At which share of Ga replaced by Al does the density of Ga4InSb5 (Cm) reach 5.606 g/cm³, within 0.050 g/cm³? Calculations with PBEsol in VASP answer the question. Calculations are available only at 0, 25, 62.5, 75 and 100 %.

A first run at 100 % yields 4.552 g/cm³. At the first setting, which lies at the edge of the range, the value was too low. The search continues on the only side left, with 62.5 %, and the result is 4.941 g/cm³. The last step went the right way but not far enough, so the next run is at 25 %, further on. It gives 5.314 g/cm³. The value came closer but not close enough, so the search continues further, at 0 %. It gives 5.580 g/cm³. The target is reached within the tolerance, and the search finishes here.